The pressure required for the mean nearest-neighbour distance of NiCu (P3m1) to reach 2.433 Å, within a tolerance of 0.001 Å, is located by a series of LDA runs in CP2K. The search was confined to the discrete settings 0, 2, 4 and 8 GPa.

The search is started at 8 GPa, where 2.409 Å is obtained. The value obtained so far was too low. Since pressure usually brings the atoms closer together, the search was moved to 4 GPa, where 2.421 Å was obtained.

A linear estimate from the last two runs places the target near 0.0 GPa, so the closest available setting, 0 GPa, is used next and yields 2.433 Å. The result falls within the tolerance, and the search was terminated at this point.